This search seeks the pressure for which LiI (rock salt) has a lattice parameter a of 5.87 Å, with a tolerance of 0.01 Å. Each run is an r2SCAN calculation performed in GPAW. Within this study, a crystal can be evaluated at 0, 0.5, 1 and 2 GPa only.

The initial setting is 0 GPa. This gives 6.03 Å.

So far the value is too high. It is known that pressure usually shortens the lattice parameters. The search therefore moves to 1 GPa, and the result is 5.94 Å.

A linear estimate from the last two runs places the target near 1.78 GPa. The closest setting available is 2 GPa, which yields 5.87 Å.

This is within the tolerance around the target, and no further runs are needed. The search required three runs in total.